Our question is at what strain along [111] under uniaxial stress the transverse strain of Ba2ZrSnO6 (Fm-3m) reaches −0.40 %, allowing a tolerance of 0.04 %. To answer it, we run calculations with PET-OMAD-S in UPET. Only -1.5, -0.75, +0.75 and +1.5 % are available as settings for the runs, and any answer must be chosen from among them.

A first run at +0.75 % gives us −0.20 %. With a value that is too high, we can use what physics tells us to pick the next setting. In this case a crystal that is stretched in one direction usually shrinks across it, which points toward +1.5 %, and that setting gives −0.39 %. The result lies within the tolerance, which means the search is finished. Reaching −0.40 % took two runs.